## Ionisation energy across a set of films that contain tin

We search 14 films that contain tin for an ionisation energy of 4.94 eV, within 0.09 eV, calculating one candidate at a time with LDA in SIESTA. The band gap of each candidate, known from earlier calculations, is listed below.

| candidate | crystal structure | film | band gap (eV) |
|---|---|---|---|
| GeSnTeSe(11-20) | R3m | 6.3 Å | 0.431 |
| NaSnP(11-20) | P6_3mc | 7.7 Å | 1.007 |
| ZnSnN2(11-20) | R3m | 3.4 Å | 1.159 |
| Ge3Sn(11-20) | R3m | 8.3 Å, H-capped | 0.767 |
| Cd2SnO4(010) | Pbam | 10.0 Å | 0.736 |
| ZnSnSb2(11-20) | R3m | 4.4 Å | 0.504 |
| GeSn2C(11-20) | P3m1 | 3.9 Å | 0.246 |
| SiSn(100) | Pmma | 4.1 Å, H-capped | 1.811 |
| Zr2Sn3O10(110) | – | 7 Å, Zr at the surface | 1.812 |
| GeSn(10-10) | wurtzite | 3.7 Å, H-capped | 1.479 |
| Zr2AuIrSn2(11-20) | R3m | 4.5 Å | 0.189 |
| SnS(010) | Pnma | 8.0 Å | 1.037 |
| MgSnCS(11-20) | R3m | 5.7 Å | 0.186 |
| CdSnAs2(11-20) | R-3m | 4.0 Å | 1.002 |

Since earlier results for films that contain tin mostly pair a larger band gap with a higher ionisation energy, the candidates are chosen accordingly. The first candidate is Zr2AuIrSn2(11-20), with an ionisation energy of 4.16 eV. This is too low, so a crystal with a larger band gap is next: Ge3Sn(11-20), with a band gap of 0.767 eV. It gives 4.50 eV. A linear estimate from the last two results places the target near a band gap of 1.515 eV. The closest remaining candidate is GeSn(10-10), at 1.479 eV, with 4.90 eV. This result lies within the tolerance, so this crystal is the one looked for.